This entry follows a search through 12 crystals that contain lutetium for an elastic constant C12 of 76.0 GPa, within 4.0 GPa. Each candidate is calculated in turn with PBE, using CP2K. Here is the formation energy for each candidate, taken from earlier calculations.

| candidate | formation energy (eV/atom) |
|---|---|
| LuYO3 (P3m1) | -3.49 |
| Lu2O3 (P-3m1) | -3.46 |
| LuAl2 (cubic Laves) | -0.49 |
| LuTaO4 (I4_1/amd) | -3.17 |
| LuNiSb (half-Heusler) | -0.84 |
| LuH2 (fluorite) | -0.69 |
| LuCo2SiGe (I4mm) | -0.64 |
| LuNiP (half-Heusler) | -0.95 |
| LuGa2InO6 (P-3m1) | -2.16 |
| LaLuO3 (P6_3/mmc) | -3.43 |
| Lu2Zr2O7 (Fd-3m) | -3.41 |
| LuB6 (Pm-3m) | -0.29 |

Earlier results for crystals that contain lutetium show that those with a higher formation energy mostly have a lower elastic constant C12. This helps decide which candidate to try next.

First up is LuGa2InO6. Its elastic constant C12 comes out at 122.2 GPa.

The result is above the target, so the next candidate should have a higher formation energy. LuAl2, with -0.49 eV/atom, comes out at 34.9 GPa.

Going by a linear estimate through the last two results, the target needs a formation energy of about -1.28 eV/atom. Next is LuNiP, closest at -0.95 eV/atom, which gives 77.5 GPa.

This is the crystal the search was after, found after three runs.